Among 10 crystals that contain sulfur, the one with a minimum direct gap of 1.852 eV, within 0.050 eV, is sought. The minimum direct gap is calculated with HSE06 in VASP for one candidate at a time. Relaxed structures from PBEsol served as input for the calculations reported here.

Before the search, the mean atomic mass of each candidate is already available, as shown in the following table.

```
candidate	structure	mean atomic mass (u)
Sc2GaInS6	Cm	46.7
Zn4Te2SeS	P-42m	78.5
CaZrAu2S4	Pc	81.7
ZrHfS4	I-4m2	66.3
ZnPb3Se2S2	P3m1	113.6
ZnHgSeS	Pmm2	94.3
ZnHgS2	P-4m2	82.5
CuBS2	I-42d	34.6
Zn2SO	P4/mmm	44.7
ZrTiPb2S6	Amm2	74.6
```

For crystals that contain sulfur, it is known from earlier results that a higher mean atomic mass is mostly accompanied by a smaller minimum direct gap. This trend is used to select the next candidate.

The calculation of CaZrAu2S4 is carried out first and gives 2.141 eV.

This result is above the target, so a crystal with a higher mean atomic mass is taken next: ZnHgSeS, whose mean atomic mass is 94.3 u. It gives 1.150 eV.

A linear estimate from the last two results places the target near a mean atomic mass of 85.4 u. The closest remaining candidate is ZnHgS2, at 82.5 u, which yields 1.641 eV.

The search was ended at this stage. According to the guiding rule and the values computed so far, a mean atomic mass between 81.7 u and 82.5 u would be required. None of the untried candidates has a mean atomic mass in that range. The closest value, 1.641 eV, was obtained for ZnHgS2.